We look for the biaxial strain in the (10-10) plane at which Y2ScInO6 (R3) has a volume per atom of 13.43 Å³, within 0.02 Å³. The runs use PET-OMat-S in UPET 0.3.1. Runs can be carried out at -3, -2, -1 and 0 % and at no other setting.

First run: 0 %, result 13.57 Å³. With the value too high, the next setting is chosen on the side indicated by physics: stretching a crystal usually gives it more volume. This gives -2 %, with the result 13.28 Å³. The linear estimate from the last two runs is about -1.0 %. The next run is at the nearest setting, -1 %, and gives 13.42 Å³. The result lies within the tolerance, and the search stops here, after three runs.